# Finding a crystal with a chosen density among crystals that contain tungsten

Which of 16 crystals that contain tungsten had a density of 8.61 g/cm³, within 0.40 g/cm³? To find out, we calculated the density of one candidate at a time, using r2SCAN in the unnamed code.

Before starting, we collected the known mean atomic mass of each candidate in a table.

<table>
<tr><th>candidate</th><th>structure</th><th>mean atomic mass (u)</th></tr>
<tr><td>ZrWO5</td><td>Amm2</td><td>50.72</td></tr>
<tr><td>TaWMoC2</td><td>R3m</td><td>96.95</td></tr>
<tr><td>Cr2WMoN4</td><td>P2/m</td><td>54.98</td></tr>
<tr><td>NbAl6W</td><td>P4/mmm</td><td>54.83</td></tr>
<tr><td>Ti2TaWN2</td><td>P4mm</td><td>81.42</td></tr>
<tr><td>Ru3WSi2</td><td>P4/mmm</td><td>90.54</td></tr>
<tr><td>TaRhW2</td><td>P4/mmm</td><td>162.88</td></tr>
<tr><td>Zr2VWO8</td><td>Cmmm</td><td>45.44</td></tr>
<tr><td>WP</td><td>WC type</td><td>107.41</td></tr>
<tr><td>WS3</td><td>P4/nmm</td><td>70.00</td></tr>
<tr><td>Ta3WO8</td><td>C2/m</td><td>71.22</td></tr>
<tr><td>HfW2C3</td><td>P-3m1</td><td>97.03</td></tr>
<tr><td>HfTi5W2C8</td><td>C2/m</td><td>55.10</td></tr>
<tr><td>NbW2Si6</td><td>Fmmm</td><td>69.90</td></tr>
<tr><td>Ni2Pt2W</td><td>C2/m</td><td>138.28</td></tr>
<tr><td>TiTaW</td><td>Imma</td><td>137.55</td></tr>
</table>

Among crystals that contain tungsten, a higher mean atomic mass had mostly gone together with a higher density in earlier results. This pattern helped us decide which candidate to try. Our first calculation was for TiTaW, which gave 13.45 g/cm³. The result was above the target. We therefore picked TaWMoC2, with a lower mean atomic mass of 96.95 u, and got 13.41 g/cm³. Since the value was too high, the next candidate needed a lower mean atomic mass. We took NbAl6W (54.83 u), which gave 5.95 g/cm³. A straight line through the last two results put the target at a mean atomic mass of about 69.85 u. Of the candidates left, NbW2Si6 came nearest (69.90 u), and it gave 8.42 g/cm³. This crystal met the target of 8.61 g/cm³ within the tolerance, so we stopped.